At what strain along [11-20] under uniaxial stress does the minimum direct gap of YScIn2N4 (R-3m) reach 2.25 eV, to within 0.01 eV? We answer this with calculations using SCAN in VASP 6.6.1. Before these calculations were made, each structure was relaxed using r2SCAN. We are restricted to the settings -4.5, -3, -1.5 and 0 %, since runs are possible at these and at no others.

Starting at -1.5 %, the result is 2.29 eV. The value is above the target. One run alone does not show the direction to move in, so we try 0 % next and obtain 2.32 eV. A linear estimate from the last two runs puts the target at roughly -3.5 %. The nearest setting we can use is -3 %, and there the result is 2.24 eV. The value is now close enough to 2.25 eV, and no further runs are needed.